Among 10 crystals that contain sulfur, we search for one with a maximum zone-centre phonon frequency without LO shift of 216.89 cm⁻¹ within 10.00 cm⁻¹, calculating each candidate separately with PET-OMat-S in UPET. Earlier calculations give the following values of mean nearest-neighbour distance for the candidates.

```
candidate,mean nearest-neighbour distance (Å)
Na4Zn2CS2 (P4/mmm),2.5704
Hg5Se3S2 (I-4m2),2.6525
La4MgS6O (P6_3mc),2.5621
Cu3AgAs4S4 (Pm),2.3079
FeS2 (Pa-3),2.2109
LaHS (P4/nmm),2.6390
GeSnTeS (R3m),2.7973
CdHgS2 (P-4m2),2.5775
BeCu2S2 (I4/mmm),2.4872
Cr4AlS8 (F-43m),2.2323
```

The choice was guided by earlier results for crystals that contain sulfur, among which those with a larger mean nearest-neighbour distance mostly have a lower maximum zone-centre phonon frequency without LO shift.

The first candidate is CdHgS2, and its maximum zone-centre phonon frequency without LO shift comes out as 263.34 cm⁻¹. The value lies above the target. The next candidate, LaHS, has a larger mean nearest-neighbour distance of 2.6390 Å and gives 965.09 cm⁻¹. The result for LaHS moved away from the target, against the rule of thumb, so the mean nearest-neighbour distance is not all that counts. The search continues. Since the value is too high, the next candidate is GeSnTeS, with a larger mean nearest-neighbour distance of 2.7973 Å. Its result is 201.85 cm⁻¹. Too low, so a crystal with a smaller mean nearest-neighbour distance is tried: Hg5Se3S2, at 2.6525 Å, which gives 222.11 cm⁻¹. The search stopped here, since this crystal gives the required value within the tolerance.